The bulk modulus of crystals that contain sodium and the choice of a candidate

Calculations with PBEsol in VASP are made for one candidate after another, to find which of 14 crystals that contain sodium has a bulk modulus of 178.1 GPa within 4.0 GPa. The formation energy of every candidate is known from previous calculations and is tabulated as follows.

```
candidate    structure  formation energy (eV/atom)
NaLi3Al4O8          C2                       −2.73
NaNbO3             R3c                       −2.61
NaLaHf2O6       P4/mmm                       −3.36
NaGe3       Cu3Au type                        0.10
NaLiY2Se4         C2/m                       −1.71
Na2GaIn          F-43m                       −0.09
NaAgCl2         P4/mmm                       −1.13
NaLiCl2         P4/mmm                       −1.82
Na2CdPb          F-43m                       −0.16
Na3SbTe4         I-43m                       −0.48
Na6BiSb          P-6m2                       −0.40
KNa3O2           Pn-3m                       −1.13
NaCd3       Cu3Au type                       −0.03
K2Na2PCl        Pmn2_1                       −0.78
```

The choice is guided by earlier results for crystals that contain sodium: in these, a higher formation energy mostly accompanies a lower bulk modulus.

The calculation for NaAgCl2, the first candidate, gives a bulk modulus of 40.7 GPa. The result falls short of the target, so the search turns to a lower formation energy. With NaLaHf2O6, whose formation energy is −3.36 eV/atom, the value is 180.5 GPa. This matches the target of 178.1 GPa within the tolerance, so the search is complete.